## Search among crystals that contain silicon for a target density

The density of 12 crystals that contain silicon is calculated one by one with r2SCAN in VASP 6.6.1 until one comes to 6.3 g/cm³ within 0.3 g/cm³. For every candidate the mean atomic mass is available beforehand:

| candidate | mean atomic mass (u) |
|---|---|
| Ti2CrSiC4 (P3m1) | 28 |
| TiSiO4 (Cmmm) | 23 |
| Si8Ge3C (Cm) | 38 |
| Pt4Si3Ge5 (P-43m) | 102 |
| HfTiSi2O8 (Immm) | 34 |
| Ni2AgSi (Heusler) | 63 |
| CoPtSiGe (Pm) | 89 |
| SiSn (R-3m) | 73 |
| CaMgSi (Pnma) | 31 |
| SiO2 (Pa-3) | 20 |
| Hf3SiO8 (P-43m) | 58 |
| Ti2CoPtSi4 (Pm) | 58 |

Within crystals that contain silicon, earlier data link a higher mean atomic mass with a higher density in most cases. This guides the choice, and the rule is not applied beyond crystals that contain silicon. Starting with CaMgSi, the calculated density is 2.2 g/cm³. This is too low, so a crystal with a higher mean atomic mass is next: SiSn, with 73 u. It gives 4.5 g/cm³. The next candidate, CoPtSiGe, has a higher mean atomic mass of 89 u and gives 10.5 g/cm³. No untried candidate has a mean atomic mass between 73 u and 89 u, the interval indicated by the search rule and the results obtained. The search stopped after three runs. Closest value: 4.5 g/cm³, for SiSn.